Screening crystals that contain magnesium for a chosen elastic constant C12

Which of 11 crystals that contain magnesium has an elastic constant C12 of 88 GPa, within 5 GPa? To answer this, the elastic constant C12 was calculated one candidate at a time using SevenNet-l3i5 in SevenNet 0.13.0. For each of the candidates, the mean nearest-neighbour distance had already been calculated previously, and the values are listed below.

```json
[
  {"candidate": "Mg4ZnO5", "structure": "R-3m", "mean nearest-neighbour distance (Å)": 2.13},
  {"candidate": "MgZn4Te2Se3", "structure": "R3m", "mean nearest-neighbour distance (Å)": 2.55},
  {"candidate": "Mg4ScNbO8", "structure": "I-4", "mean nearest-neighbour distance (Å)": 1.92},
  {"candidate": "Mg3Al2O6", "structure": "R3m", "mean nearest-neighbour distance (Å)": 1.94},
  {"candidate": "Mg5Zn2O7", "structure": "I4/mmm", "mean nearest-neighbour distance (Å)": 2.13},
  {"candidate": "MgZn3GeO6", "structure": "R3m", "mean nearest-neighbour distance (Å)": 1.98},
  {"candidate": "Mg4N", "structure": "Pm-3m", "mean nearest-neighbour distance (Å)": 2.36},
  {"candidate": "MgZnGa4O8", "structure": "F-43m", "mean nearest-neighbour distance (Å)": 2.00},
  {"candidate": "MgHg2Te3", "structure": "I-4m2", "mean nearest-neighbour distance (Å)": 2.86},
  {"candidate": "MgIrP2", "structure": "R3m", "mean nearest-neighbour distance (Å)": 2.28},
  {"candidate": "Mg2TeS", "structure": "P4/mmm", "mean nearest-neighbour distance (Å)": 2.80}
]
```

Since earlier results for crystals that contain magnesium show that a larger mean nearest-neighbour distance generally comes with a lower elastic constant C12, this was used as a guide in the search.

Starting with Mg2TeS, the elastic constant C12 comes out as 34 GPa. The result is too low, which points to a smaller mean nearest-neighbour distance. The next candidate is therefore MgZn4Te2Se3, with a mean nearest-neighbour distance of 2.55 Å, and it gives 35 GPa. This is too low, so the next candidate should have a smaller mean nearest-neighbour distance: MgIrP2, with a mean nearest-neighbour distance of 2.28 Å, which gives 89 GPa. This value is sufficiently close to the target, so this crystal is the one the search was aiming for.